### Finding the strain along [001] under uniaxial stress that gives CdSe (rock salt) the wanted uniaxial stress

We searched for the strain along [001] under uniaxial stress that brings the uniaxial stress of CdSe (rock salt) to 1.31 GPa within 0.10 GPa, calculating each setting with r2SCAN in VASP. Calculations are available only at -1.5, -0.75, +0.75 and +1.5 %, so the answer is limited to these settings.

The first run, at +0.75 %, gives 0.68 GPa.

It is known that more stretching needs more tensile stress. As the value so far is too low, the search turned to +1.5 %, where the result was 1.31 GPa.

This lies within the tolerance around the target of 1.31 GPa, so the search ends after two runs.